Here we search 10 crystals that contain carbon for one with a density of 6.14 g/cm³, accepting a deviation of 0.10 g/cm³. The calculations, made one candidate at a time, use PBE in VASP. The table below gives the mean atomic mass of each candidate, which is known in advance.

\begin{tabular}{lrr}
\hline
candidate & structure & mean atomic mass (u) \\
\hline
BC & rock salt & 11.41 \\
Sn3C & P6\_3/mmc & 92.04 \\
Ti2NbC3 & Fmmm & 37.45 \\
CO2 & cubic Laves & 14.67 \\
P3C2 & P-6m2 & 23.39 \\
InC2 & P4/mbm & 46.28 \\
B3C2 & R-3m & 11.29 \\
Ti2C & P4/nmm & 35.91 \\
Si3B2C2 & R-3m & 18.56 \\
Hf4C & P2/m & 145.19 \\
\hline
\end{tabular}

Within crystals that contain carbon, earlier results show that the density is mostly higher when the mean atomic mass is higher. This observation guides the choice that follows.

To begin with, we calculate P3C2 and find a density of 3.16 g/cm³.

The result falls short of the target. Following the rule of thumb, we move to a higher mean atomic mass and calculate InC2, whose mean atomic mass is 46.28 u. The result is 4.69 g/cm³.

Since the value is too low, the next candidate should have a higher mean atomic mass. We take Sn3C (92.04 u) and find 6.30 g/cm³.

After three runs, the search can be brought to a close. The results so far, read together with the guiding rule, place the mean atomic mass of the wanted crystal between 46.28 u and 92.04 u. None of the candidates not yet tried lies in this interval. The nearest value obtained was that of Sn3C, at 6.30 g/cm³.